Finding a target minimum direct gap among crystals of four elements

Which of these 13 crystals of four elements has a minimum direct gap of 3.6 eV, to within 0.1 eV? We find out by calculating candidates one after another with LAK in VASP. The geometries were taken as relaxed with PBEsol, a different method from the one used for these results. For reference, the known values of mean atomic mass are:

<table>
<tr><th>candidate</th><th>structure</th><th>mean atomic mass (u)</th></tr>
<tr><td>Sc2AlGaN4</td><td>P3m1</td><td>30.3</td></tr>
<tr><td>LiAgCO3</td><td>Cc</td><td>29.1</td></tr>
<tr><td>YSc2GaN4</td><td>I-4m2</td><td>38.1</td></tr>
<tr><td>Mg3Zn3Se5S</td><td>P3m1</td><td>58.0</td></tr>
<tr><td>SrSc2HfO6</td><td>R32</td><td>45.2</td></tr>
<tr><td>Sr2TiSnO6</td><td>P4/mmm</td><td>43.8</td></tr>
<tr><td>LaCuSeO</td><td>P4/nmm</td><td>74.4</td></tr>
<tr><td>ZrTi2Pb3O9</td><td>P4/mmm</td><td>63.5</td></tr>
<tr><td>SrTi2PbO6</td><td>I-42m</td><td>48.7</td></tr>
<tr><td>Cs2TeI3Br3</td><td>R3m</td><td>112.6</td></tr>
<tr><td>CaSnB2O6</td><td>R-3</td><td>27.6</td></tr>
<tr><td>BaSrTi2O6</td><td>Cm</td><td>41.7</td></tr>
<tr><td>Sc2AgAuO4</td><td>P-6m2</td><td>57.3</td></tr>
</table>

Earlier work on crystals of four elements gives a useful rule of thumb: higher mean atomic mass, mostly smaller minimum direct gap. That is what steers the next pick.

We start with ZrTi2Pb3O9. Its minimum direct gap is 2.2 eV. Too low. Next is Sc2AlGaN4, whose mean atomic mass is lower at 30.3 u, and it gives 3.6 eV. So this is the one, and the search ends here.